Control of the in-plane stress of BaSrBi (I4/mmm) by biaxial strain in the (001) plane

Using VASP 6.6.1 with PBEsol, we search for the biaxial strain in the (001) plane that brings the in-plane stress of BaSrBi (I4/mmm) to 0.62 GPa within 0.07 GPa. Calculations are available only at -2, -1, +1 and +2 %.

The run at -1 % returns -0.32 GPa. The current value is too low, and more stretching needs more tensile stress. The search therefore moves to +2 %, with 0.61 GPa. This meets the target of 0.62 GPa within tolerance, ending the search after two runs.